# The thickness of a film with (110) faces required for a chosen band gap in AlAs (zinc blende)

At which thickness of a film with (110) faces does the band gap of AlAs (zinc blende) come to 1.48 eV, to within 0.05 eV? We answer this question with r2SCAN calculations in GPAW. It should be mentioned that the crystal structures had been relaxed with PBE before these values were calculated. Calculations are available only at the following settings: 4.1, 8.1, 12.2 and 16.2 Å.

A first calculation at 16.2 Å gives a value of 1.36 eV. The first run was placed at one end of the range of settings, and its result came out too low. Only settings on one side are left to try, so the search moves to 8.1 Å, which gives 1.51 eV. This lies within the tolerance of the target, and the search ends here after two runs.